## Selecting from zinc-doped crystals a crystal of given change in volume per atom

This section follows a search among 12 zinc-doped crystals for a change in volume per atom of -1.273 %, within 0.060 %, in which the candidates are calculated one at a time with PET-OMat-S in UPET 0.3.1.

For each of the candidates, the distance to the site's neighbours has been determined in previous calculations. The values are as follows.

| candidate | crystal structure | defect | mean distance to neighbours (Å) |
|---|---|---|---|
| Li2O | antifluorite | Zn-doped, cell of 24 atoms | 2.11 |
| MnGaGe | P4/nmm | Zn-doped, cell of 24 atoms | 2.68 |
| GaP | zinc blende | Zn-doped, cell of 32 atoms | 2.38 |
| Al5CoAg2 | P-3m1 | Zn-doped, cell of 32 atoms | 2.85 |
| Al7As4P3 | C2 | Zn-doped, cell of 28 atoms | 2.44 |
| MnCo2Si | Heusler | Zn-doped, cell of 32 atoms | 2.50 |
| Al2Ga3InP6 | Pmm2 | Zn-doped, cell of 24 atoms | 2.38 |
| LaNiBN | P4/nmm | Zn-doped, cell of 32 atoms | 2.29 |
| CdGeP2 | I-42d | Zn-doped, cell of 32 atoms | 2.37 |
| MgTlH3 | cubic perovskite | Zn-doped, cell of 40 atoms | 2.89 |
| Ti3IrSi4 | Pm | Zn-doped, cell of 32 atoms | 2.61 |
| LiO | P6_3/mmc | Zn-doped, cell of 72 atoms | 2.13 |

Earlier results for zinc-doped crystals show that those with a larger distance to the site's neighbours mostly have a smaller change in volume per atom. This guides the choice among the candidates.

Taking Zn-doped Li2O as the first candidate, we obtain a change in volume per atom of 6.290 %. As the last result is too high, we move to Zn-doped MgTlH3, whose distance to the site's neighbours is larger at 2.89 Å, and obtain -1.257 %. The value lies within the tolerance, so this is the crystal the search was meant to find.